Using UPET 0.3.1 with PET-OMat-S, the workflow calculates the Young's modulus of 13 crystals of space group I4/mmm one by one until it finds a value of 87.2 GPa, within 10.0 GPa. As a starting point, the workflow draws on earlier calculations of the mean nearest-neighbour distance, listed here for every candidate.

```
candidate    mean nearest-neighbour distance (Å)
Mg2CdSn2S5                                 2.649
ThRu2Si2                                   2.567
SrVAs2                                     2.749
YScSn                                      3.107
TiNb2CN2                                   2.139
HgPb4Se5                                   3.006
BaGa2B2                                    2.461
Fe3Co2                                     2.461
MgHf4ZnI2N6                                2.297
Co2NiPt                                    2.562
BaHfSb2                                    3.159
Co3Ni2Si10                                 2.314
HfTa2C3                                    2.243
```

In earlier results for crystals of space group I4/mmm, crystals whose mean nearest-neighbour distance is larger mostly have a Young's modulus that is lower, which serves as a guide for the selection.

The first calculation, for Co2NiPt, yields 238.0 GPa.

This is too high, so the next candidate should have a larger mean nearest-neighbour distance. The choice is HgPb4Se5, whose mean nearest-neighbour distance is 3.006 Å, and it gives 53.4 GPa.

Since the result lies below the target, a crystal with a smaller mean nearest-neighbour distance is taken next: SrVAs2, at 2.749 Å, which gives 90.0 GPa.

With this value the crystal meets the requirement, and no further candidates need to be calculated.